**Screening crystals that contain fluorine by their minimum direct gap**

We wish to identify which of 9 crystals that contain fluorine comes within 0.300 eV of a minimum direct gap of 6.709 eV. Each candidate is calculated separately in VASP 6.6.1 with HSE06. All structures had been relaxed beforehand, using PBEsol.

The table below gives the mean atomic mass of each candidate, which is known in advance.

| candidate | structure | mean atomic mass (u) |
|---|---|---|
| KHClF | Ima2 | 23.6 |
| Cs2GaAgF6 | Fm-3m | 55.7 |
| Sr2CaF6 | Immm | 36.6 |
| ZnF2 | rutile | 34.5 |
| Cs2SiF6 | Fm-3m | 45.3 |
| BaCuTeF | P4/nmm | 86.9 |
| SrCaF4 | P4/mmm | 33.9 |
| Na3Li2F5 | I4/mmm | 17.8 |
| BiCN2F | Cmcm | 53.6 |

To choose among the candidates, we can draw on earlier results for crystals that contain fluorine. In these, crystals with a higher mean atomic mass mostly have a smaller minimum direct gap.

A first calculation is made for BiCN2F. The result is 2.407 eV. Because this is too low, the next run is for KHClF, a crystal with a lower mean atomic mass (23.6 u). It yields 6.691 eV. With this result we have found the crystal we were looking for, and no further candidates need to be examined.